This entry documents a search among 13 point defects in crystals that contain silver for a defect formation energy of 2.1 eV (tolerance 0.3 eV), evaluating candidates individually with PBEsol in Quantum ESPRESSO 7.5. Earlier calculations give the following values of outward shift of the neighbours for the candidates.

<table>
<tr><th>candidate</th><th>crystal structure</th><th>defect</th><th>mean outward shift of neighbours (Å)</th></tr>
<tr><td>MgAg</td><td>R-3m</td><td>Ag-on-Mg antisite, cell of 32 atoms</td><td>-0.03</td></tr>
<tr><td>FeAgO2</td><td>R-3m</td><td>Fe vacancy, cell of 27 atoms</td><td>0.15</td></tr>
<tr><td>NaAgBrCl</td><td>R3m</td><td>Na-on-Ag antisite, cell of 28 atoms</td><td>0.04</td></tr>
<tr><td>BaAg5</td><td>P6/mmm</td><td>Ag vacancy (6-fold site), cell of 35 atoms</td><td>0.00</td></tr>
<tr><td>Ag3Au</td><td>P-6m2</td><td>Au-on-Ag antisite (next to 12 Ag), cell of 36 atoms</td><td>0.00</td></tr>
<tr><td>ScAg</td><td>CsCl type</td><td>Sc vacancy, cell of 31 atoms</td><td>0.09</td></tr>
<tr><td>AgAu2</td><td>P-3m1</td><td>Ag vacancy, cell of 26 atoms</td><td>-0.04</td></tr>
<tr><td>Ag2O</td><td>P4_2/nnm</td><td>O vacancy, +1.5% biaxial strain in the (001) plane, cell of 23 atoms</td><td>-0.36</td></tr>
<tr><td>AgAuO</td><td>Cmme</td><td>Au-on-Ag antisite, cell of 24 atoms</td><td>-0.09</td></tr>
<tr><td>Cu3Ag</td><td>Cu3Au type</td><td>Ag vacancy, cell of 31 atoms</td><td>-0.07</td></tr>
<tr><td>VTlAgF6</td><td>F-43m</td><td>Tl vacancy, cell of 35 atoms</td><td>0.11</td></tr>
<tr><td>GaAgO2</td><td>R-3m</td><td>Ga vacancy, cell of 27 atoms</td><td>0.19</td></tr>
<tr><td>Ag3PO4</td><td>P-43n</td><td>P vacancy, cell of 31 atoms</td><td>0.41</td></tr>
</table>

For point defects in crystals that contain silver, earlier results indicate that outward shift of the neighbours and defect formation energy mostly rise together. Candidates with a larger outward shift of the neighbours are therefore expected to have a higher defect formation energy.

Calculated first, the P vacancy in Ag3PO4 has a defect formation energy of 11.8 eV.

To bring the result down, a crystal with a smaller outward shift of the neighbours is chosen, namely the Ag vacancy in AgAu2 at -0.04 Å, and it yields 0.9 eV.

Since the result is below target, the Ag vacancy in BaAg5 is chosen for its larger outward shift of the neighbours of 0.00 Å. It gives 0.5 eV.

The Ag vacancy in BaAg5 moved the result away from the target, showing that the outward shift of the neighbours is not all that matters. Since the result is below target, the Sc vacancy in ScAg is chosen for its larger outward shift of the neighbours of 0.09 Å. It gives 2.2 eV.

With this result the target of 2.1 eV is met within the tolerance, and this crystal is therefore the answer.